To find the biaxial strain in the (0001) plane at which NbN (WC type) has a density of 8.18 g/cm³ (within 0.02 g/cm³), I ran a series of optB88-vdW calculations with SIESTA. Keep in mind that the available settings are limited to -1, 0, +1 and +2 %.

The search begins at 0 %, which gives 8.05 g/cm³. At this point the result is too low. We know that stretching a crystal usually lowers its density, so the search moves to -1 %, and that run gives 8.18 g/cm³. That falls within the tolerance, so no further runs are needed.